Here the task is to tune the strain along [010] under uniaxial stress until the volume per atom of CaZrCo4Si4 (C2/m) is 14.153 Å³, within 0.007 Å³. The runs are done with PET-OMat-S in UPET 0.3.1. In this exercise, calculations are limited to -2.25, -1.5, -0.75 and 0 %.

We start at −2.25 % and get 14.060 Å³. The current value is too low. We know that stretching a crystal usually gives it more volume. That points to −1.5 % as the next setting, and it gives 14.104 Å³.

From a straight line through the last two points, the target should lie near −0.66 %. The closest setting we can use is −0.75 %, and there the result is 14.149 Å³. That meets the target of 14.153 Å³ within the tolerance, and the search ends.